This brief looks for the biaxial strain in the (001) plane at which NaLaZr2O6 (I-42m) has a band gap of 3.59 eV, to within 0.01 eV. The calculations use PBE and are run with GPAW. For reference, the available settings are -2, -1, 0, +1 and +2 %, and no others.

Starting at 0 %, the calculation gives 3.68 eV. The value is above the target, and a single run cannot tell the direction, so we try +2 % next. The result is 3.60 eV. That is close enough to the target of 3.59 eV, and the search stops here.